# In4SbP3 (P-43m): shear modulus as controlled by share of In replaced by Ga

The question addressed here is what share of In replaced by Ga gives In4SbP3 (P-43m) a shear modulus of 33 GPa, to within 1 GPa. Each step is a calculation with MACE-MPA-0, carried out in MACE. The available settings are limited to 0, 25, 50 and 75 %.

Starting at 50 %, the value obtained is 29 GPa.

Being too low, the first result leaves the direction open. A second run at 25 % returns 26 GPa.

A straight line through the last two runs reaches the target at about 83 %. The nearest available setting is 75 %, which gives 33 GPa.

The result at 75 %, 33 GPa, is within tolerance. In total, three runs were needed.